Target: a band gap of 6.0 eV, within 0.1 eV. Candidates: 9 crystals of space group I4_1/amd. Method: PBEsol in VASP, one candidate per run.

Known values of formation energy from earlier calculations:

```
candidate  formation energy (eV/atom)
GaAlN2                         -0.775
YSbO4                          -2.322
Fe2AsO5                        -1.209
NaMo2O4                        -1.686
MoO2                           -1.731
SiO2                           -2.757
ZrSiS4                         -1.070
Al2Ni                          -0.394
MgMoO4                         -2.302
```

Earlier results for crystals of space group I4_1/amd show that a higher formation energy mostly goes with a smaller band gap. This guides the choice.

A first calculation, for GaAlN2, gives 2.0 eV. Since this is too low, a crystal with a lower formation energy is taken next: MgMoO4, with a formation energy of -2.302 eV/atom, which gives 3.7 eV. Below the target, the search moves to a lower formation energy and takes SiO2 (-2.757 eV/atom). This gives 6.0 eV. This is the crystal sought. In total, three runs were made.